# A crystal with the wanted longitudinal speed of sound among crystals of three elements

Here is the search for a longitudinal speed of sound of 6.32 km/s, within 0.10 km/s, among 13 crystals of three elements. Each candidate was calculated in turn with MACE-MPA-0 in MACE 0.3.16. Here is the volume per atom for each candidate, taken from earlier calculations:

| candidate | volume per atom (Å³) |
|---|---|
| Ti2GeO6 (C2) | 18.18 |
| CaLi2Si (Pm-3m) | 20.22 |
| AlInO3 (R-3c) | 10.25 |
| SiGeS4 (P2_1) | 25.07 |
| GaIn2As3 (Cm) | 27.75 |
| HfTaSi2 (R-3m) | 17.70 |
| SrPd4Pt (Cmmm) | 19.24 |
| LuInN2 (P4/mmm) | 13.03 |
| LiZnN (half-Heusler) | 9.84 |
| Li8SeS3 (Pm-3m) | 16.35 |
| Sr3CaMg8 (P3m1) | 30.66 |
| CuAu5Sn6 (C2/m) | 23.13 |
| Ta3Si4Ge2 (C2) | 14.96 |

The guide here was a trend from earlier results for crystals of three elements, in which a larger volume per atom mostly comes with a lower longitudinal speed of sound.

The first candidate was LiZnN, and its longitudinal speed of sound came out as 6.86 km/s. With the result too high, LuInN2 came next because of its larger volume per atom (13.03 Å³). It gave 5.84 km/s. Drawing a straight line through the last two points suggests a volume per atom of roughly 11.53 Å³. The closest remaining candidate is AlInO3, at 10.25 Å³, which gave 6.28 km/s. That puts it within the tolerance, so I stopped the search with this crystal.